# Screening crystals of space group P-4m2 for a target band gap

Sought among 12 crystals of space group P-4m2: a band gap of 0.29 eV, within 0.05 eV. Candidates are calculated one at a time with optB88-vdW in CP2K. Earlier calculations give the mean nearest-neighbour distance of each candidate:

| candidate | mean nearest-neighbour distance (Å) |
|---|---|
| Cd2TeSe | 2.7484 |
| Ca3LaSi8 | 2.5720 |
| AlBP2 | 2.1324 |
| AlBAs2 | 2.2474 |
| Li2Zn2AsP | 2.5311 |
| GaInAs2 | 2.5658 |
| AlBN2 | 1.7033 |
| GaAlAs2 | 2.4867 |
| SiSnC2 | 1.9995 |
| Al6BiSb5 | 2.7104 |
| B2AsP | 2.0084 |
| ZnSnP2 | 2.4472 |

For crystals of space group P-4m2, earlier results link a larger mean nearest-neighbour distance mostly to a smaller band gap. The choice of candidates follows this. Candidate 1 is AlBAs2, with a band gap of 0.71 eV. The value is above the target, so the next candidate has a larger mean nearest-neighbour distance. This is ZnSnP2 (2.4472 Å), which gives 0.37 eV. A straight line through the last two results gives a mean nearest-neighbour distance of about 2.4942 Å. The nearest candidate left, GaAlAs2 with 2.4867 Å, gives 0.76 eV. The result for GaAlAs2 runs against the rule of thumb, showing that more than mean nearest-neighbour distance matters. The search continues. To bring the result down, I went to Al6BiSb5, which has a larger mean nearest-neighbour distance (2.7104 Å). Its result was 0.99 eV. Against the rule of thumb, the result for Al6BiSb5 moved away from the target. Mean nearest-neighbour distance alone does not decide it. Search continues. To bring the value down, we move to a larger mean nearest-neighbour distance and take Cd2TeSe, at 2.7484 Å. The calculation gives 0.28 eV. Match found after five runs: this crystal meets 0.29 eV within tolerance.